Using PySCF with LDA, I determine which of 9 crystals with the wurtzite structure has a minimum direct gap of 1.91 eV, to within 0.10 eV, by calculating one candidate after another. All structures used here had first been relaxed with r2SCAN. The table lists the known mean atomic mass of each candidate.

| candidate | mean atomic mass (u) |
|---|---|
| ZnTe | 96.49 |
| AlSb | 74.37 |
| LiF | 12.97 |
| BP | 20.89 |
| GaN | 41.87 |
| CdTe | 120.00 |
| ZnS | 48.72 |
| SiC | 20.05 |
| AlN | 20.49 |

Earlier results for crystals with the wurtzite structure show that those with a higher mean atomic mass mostly have a smaller minimum direct gap. I use this to guide the choice of the next candidate.

For the first candidate, ZnTe, the result is 1.02 eV. Since the result falls short of the target, I choose AlSb, with a lower mean atomic mass of 74.37 u. It yields 0.97 eV. The result for AlSb went against the expected direction, so the mean atomic mass is not all that matters. I carry on with the search. With the result below the target, I go to a lower mean atomic mass and calculate ZnS (48.72 u). It gives 1.92 eV. This is the crystal sought. The search is complete.